The task was to identify which of 12 crystals that contain scandium has a density of 7.369 g/cm³ within 0.100 g/cm³. The density was computed successively for individual candidates with PET-OMat-S in UPET. The mean atomic mass of each candidate is already known and is listed below.

```
candidate            mean atomic mass (u)
Sc3Al3Ga2Ru (P-62m)                 50.70
ScAlN2 (C2/m)                       24.99
Sc6TlSnB2 (Fm-3m)                   61.44
Sc2Nb2AgAu (P-1)                    96.76
Sc4AlRu3 (Im-3m)                    63.75
Y2ScBN4 (Pmm2)                      36.20
ScZr2AgO6 (I-42m)                   43.13
Sc3InN4 (Pm-3m)                     38.21
Y2Sc5GaN8 (P4/mmm)                  36.52
ScCd3 (P6_3/mmc)                    95.55
ScAlCdCu (F-43m)                    61.97
ScCu2 (I4_1/amd)                    57.35
```

Earlier results for crystals that contain scandium show that those with a higher mean atomic mass mostly have a higher density. This trend was used to guide the choice among the candidates.

The first candidate, ScZr2AgO6, gives a density of 5.573 g/cm³. To raise the result, we selected a crystal with a higher mean atomic mass: Sc4AlRu3, at 63.75 u. Its calculation yields 6.180 g/cm³. With the value below the target, the search moved to ScCd3, a crystal with a higher mean atomic mass (95.55 u), which gives 7.301 g/cm³. As this value matches the target within the tolerance, the search ends with this crystal, after three runs in total.